Using tblite with GFN1-xTB, we search for the strain along [0001] under uniaxial stress giving Si2Ge3Sn (P3m1) a transverse strain of -0.523 %, within 0.050 %. Any run has to use one of -2, -1, +1 and +2 %.

Starting at -2 %, the calculation yields 0.542 %. Next comes -1 %, chosen because a crystal that is stretched in one direction usually shrinks across it and the value so far is too high. This run gives 0.270 %. Next, a linear estimate: about +1.9 %. The nearest available setting is +2 %, and it gives -0.511 %. That is close enough to the target of -0.523 %, and the search stops here.

Below is every run from this study, in chronological order.

```json
[
  {"strain (%)": -2, "transverse strain (%)": 0.542},
  {"strain (%)": -1, "transverse strain (%)": 0.270},
  {"strain (%)": 2, "transverse strain (%)": -0.511}
]
```